Finding the pressure that gives AlGa6SbAs6 (Cm) the wanted lattice parameter a

We want to find the pressure at which AlGa6SbAs6 (Cm) has a lattice parameter a of 13.405 Å, give or take 0.010 Å. To find it, we run PET-MAD-S 1.6 in UPET. The set of possible runs is limited to 0, 1, 2 and 4 GPa.

The first run, at 0 GPa, gives 13.469 Å. The current value is too high. It is known that pressure usually shortens the lattice parameters. Following that, the next setting is 2 GPa, with a result of 13.333 Å.

A linear estimate from the last two points puts the target near 0.9 GPa. So we go to 1 GPa, the closest available setting, and get 13.399 Å. This result is within the tolerance, which ends the search.